## Searching crystals of four elements for a target formation energy

Which of these 13 crystals of four elements has a formation energy of -0.4426 eV/atom, within 0.1000 eV/atom? I calculate the formation energy one candidate at a time, with MACE-MPA-0+D3(BJ) in MACE. I start from the volumes per atom calculated earlier for each candidate.

| candidate | volume per atom (Å³) |
|---|---|
| Al3InHg2Te8 (C2) | 33.0 |
| Sc2AlIn2N5 (C2/m) | 11.3 |
| MgCd2SnO4 (Pmm2) | 15.8 |
| Ba3HfSn2O9 (P-3m1) | 14.4 |
| In4BiSbP2 (Pmm2) | 31.0 |
| SrHfAl2O6 (R32) | 10.3 |
| HfTiPb2O6 (Amm2) | 13.6 |
| Ga3InTeSe3 (P3m1) | 27.0 |
| ZnAlGaO4 (Imma) | 10.1 |
| ScIn2Cu3O6 (C2/m) | 13.7 |
| Zr2HfGeO8 (C222) | 13.5 |
| KGaGeO4 (P6_3) | 16.2 |
| MgZnSeS (P3m1) | 22.6 |

I rely on a trend seen in earlier results for crystals of four elements: a larger volume per atom usually means a higher formation energy.

I start with In4BiSbP2. Its formation energy comes out at -0.0267 eV/atom. The result is above the target, so the next pick has a smaller volume per atom. That is Ga3InTeSe3, with 27.0 Å³, and it gives -0.4894 eV/atom. That is the crystal sought. I needed two runs to find it.